The aim is to find, among 11 crystals of space group P4mm that contain nickel, a crystal whose elastic constant C44 is 75 GPa within 2 GPa. Each candidate is calculated in turn with PET-OMat-S in UPET.

Each candidate's volume per atom is known from earlier calculations and appears in the following table.

| candidate | volume per atom (Å³) |
|---|---|
| Co2NiPtSi2Ge2 | 13.1 |
| Al2NiCu | 13.0 |
| FeNiPtMo | 13.5 |
| Al7Ni2Cu3Ru2 | 13.0 |
| MnFe4Co2Ni3 | 11.1 |
| Co3Ni3Pt2 | 12.1 |
| TaAlNiRu | 14.2 |
| NiPd3PtSi5 | 13.8 |
| TiNiCuW | 13.7 |
| Ti2Ta2Co5Ni | 13.3 |
| MnFe4Ni3Pt2 | 12.4 |

Earlier results for crystals of space group P4mm that contain nickel show that those with a larger volume per atom mostly have a lower elastic constant C44, and this guides the choice.

Al7Ni2Cu3Ru2 comes first. Its elastic constant C44 is 93 GPa.

The result is too high. Next is FeNiPtMo, whose volume per atom is larger at 13.5 Å³, and it gives 135 GPa.

FeNiPtMo goes the wrong way, which shows that volume per atom is not all that matters. The search continues from here. Since the value is too high, TaAlNiRu follows, with its larger volume per atom of 14.2 Å³. The result is 75 GPa.

It is therefore the crystal that was sought, and no further candidates need checking.